## A search among crystals that contain molybdenum for a prescribed Debye temperature

Calculations with MACE-MPA-0, performed in MACE for one candidate at a time, are used to find which of 12 crystals that contain molybdenum has a Debye temperature of 604.05 K to within 10.00 K. Earlier calculations provide the mean nearest-neighbour distance for every candidate, as given in the following table.

| candidate | structure | mean nearest-neighbour distance (Å) |
|---|---|---|
| Al7Ni3WMo | P312 | 2.613 |
| Ti2MoN3 | Immm | 2.105 |
| Zr2Al12WMo | Pmmm | 2.709 |
| NbW4Mo | C2/m | 2.762 |
| TiNi3Ru3Mo | P4mm | 2.587 |
| ZrHfTi2Mo2N6 | Pm | 2.107 |
| Zr3MoN4 | P-6m2 | 2.260 |
| VMoP2 | Imm2 | 2.390 |
| Ru2MoSi6 | I4/mmm | 2.501 |
| NbAlMo | P3m1 | 2.732 |
| NbMo2N3 | P-3m1 | 2.189 |
| Ti3Mo2N5 | I4/mmm | 2.115 |

Since earlier results for crystals that contain molybdenum show a lower Debye temperature mostly where the mean nearest-neighbour distance is larger, the candidates are chosen with this in view.

NbMo2N3 is calculated first. Its Debye temperature is 697.42 K.

As the result exceeds the target, the next candidate should have a larger mean nearest-neighbour distance. VMoP2, at 2.390 Å, is chosen and yields 636.02 K.

A linear estimate from the two latest results gives a mean nearest-neighbour distance of approximately 2.495 Å. Of the candidates not yet calculated, Ru2MoSi6 lies nearest at 2.501 Å, and it yields 507.73 K.

The screening stops here without a result. Taken together, the computed values and the selection rule indicate a mean nearest-neighbour distance between 2.390 Å and 2.501 Å for the wanted crystal, and none of the candidates still untried lies in that range. The value closest to the target of 604.05 K was 636.02 K, obtained for VMoP2.